Goal: find, among 13 crystals that contain silicon, one with a density of 3.016 g/cm³ (±0.200 g/cm³). Each candidate is calculated in turn with PET-MAD-S 1.6 in UPET. Candidates and their known mean atomic mass:

| candidate | mean atomic mass (u) |
|---|---|
| Si3Sn (Fm-3m) | 50.7 |
| SiSn (rock salt) | 73.4 |
| Ag2SiSn (Pmn2_1) | 90.6 |
| Si2Ge (Pm) | 42.9 |
| ZrVSi2 (Pmmm) | 49.6 |
| Si5C3 (Pm) | 22.1 |
| Ag2HgSiTe4 (I-42m) | 119.4 |
| MgSiAs2 (I-42d) | 50.6 |
| BaCaSi4 (C222_1) | 48.3 |
| Si4Ge (R3m) | 37.0 |
| Si8GeSn6C (Cm) | 63.8 |
| Si3SnC4 (P-43m) | 31.4 |
| Hf2SiC (Pmmn) | 99.3 |

Going by past results for crystals that contain silicon, those with a higher mean atomic mass mostly show a higher density, and the candidate is chosen accordingly. First candidate MgSiAs2, result 3.579 g/cm³. Above the target. A lower mean atomic mass is tried with Si2Ge (42.9 u), which gives 3.508 g/cm³. Since the value is too high, the next candidate is Si4Ge, whose mean atomic mass is lower (37.0 u). Result: 2.978 g/cm³. That is the one, so no further candidates need to be checked.